Matching a set longitudinal speed of sound within crystals that contain cobalt

Which of the 12 crystals that contain cobalt reaches a longitudinal speed of sound of 5.657 km/s, within 0.050 km/s, follows from calculations with EAM in LAMMPS, run for one candidate at a time. The following table gives the mean nearest-neighbour distance of each candidate from earlier calculations.

```
candidate          mean nearest-neighbour distance (Å)
CoNi2Cu (C2/m)                                    2.50
Co5Cu3 (P-6m2)                                    2.51
CoNi2Pt3 (C2/m)                                   2.60
CoNi2 (P-3m1)                                     2.49
Co10Ag3Pd (Pm)                                    2.53
Co4NiCu (Cm)                                      2.50
Co2NiPd (P-6m2)                                   2.51
Fe2CoPt (Pmm2)                                    2.55
Co6NiAg (P-6m2)                                   2.53
FeCoNiPd (P2/m)                                   2.58
Ta5CoMo4 (P4/mmm)                                 2.75
Fe2CoNi (Pmmm)                                    2.51
```

Earlier results for crystals that contain cobalt show that those with a larger mean nearest-neighbour distance mostly have a lower longitudinal speed of sound. This guides the choice of candidates.

The first candidate is Co6NiAg. Its longitudinal speed of sound is 5.130 km/s. The value is too low, so CoNi2, with a smaller mean nearest-neighbour distance of 2.49 Å, comes next and gives 5.640 km/s. The crystal therefore fits the target, which ends the search.